## Selection of a crystal from crystals with the fluorite structure by its shear modulus

Using PET-OMAD-S in UPET, we compute the shear modulus of 11 crystals with the fluorite structure one by one until a candidate reaches 21.65 GPa within 3.00 GPa.

Earlier calculations give the following values of mean nearest-neighbour distance for the candidates.

```
candidate,mean nearest-neighbour distance (Å)
VH2,1.802
CdF2,2.334
SiPb2,3.023
CaF2,2.347
BaF2,2.666
PtSi2,2.491
NiSi2,2.336
HgF2,2.396
SrF2,2.493
CoSi2,2.301
HfO2,2.176
```

The choice of candidates follows a trend seen in earlier results for crystals with the fluorite structure. In these, a larger mean nearest-neighbour distance usually comes with a lower shear modulus. Our first calculation, for SrF2, gives 35.48 GPa. This is too high, so we turn to a crystal with a larger mean nearest-neighbour distance: BaF2, with a mean nearest-neighbour distance of 2.666 Å, gives 22.16 GPa. The crystal thus meets the target of 21.65 GPa, and no further candidate is needed.